### Screening of crystals that contain sulfur for a target transverse speed of sound

To identify a crystal with a transverse speed of sound of 2.47 km/s (tolerance 0.03 km/s) among 13 crystals that contain sulfur, PBEsol calculations were run in the unnamed code for one candidate at a time. The table below gives the volume per atom for each candidate, as obtained in previous calculations.

```
candidate,volume per atom (Å³)
Sn4Se5S3 (Cm),25.2
Sr2Cu2SeSF2 (P4mm),16.9
Cd2SO (P4/mmm),16.4
Cu2HgGeTeSeS2 (Cm),22.3
Zn2SnS3 (P-3m1),18.2
In2CdS4 (spinel),22.8
CdHgSeS (Pmm2),26.7
ScPSe2S2 (C2),23.9
Ba5SeS4 (C2/m),32.4
Cd5HgSeS5 (P31m),25.3
Zn2AlCuS4 (I-42m),18.6
Ge3TeSeS (P3m1),22.4
AlAgSiS4 (I-4),21.4
```

Candidates were selected using the trend found earlier for crystals that contain sulfur: a larger volume per atom mostly came with a lower transverse speed of sound.

A first calculation for ScPSe2S2 yielded a transverse speed of sound of 2.10 km/s. The value was below the target. A crystal with a smaller volume per atom, Zn2AlCuS4 at 18.6 Å³, was calculated next and yielded 3.02 km/s. A linear estimate from the two most recent results put the target near a volume per atom of 21.8 Å³. The closest remaining candidate was AlAgSiS4, with 21.4 Å³, which yielded 2.47 km/s. This matched the target of 2.47 km/s within the tolerance, so this crystal was the one being looked for.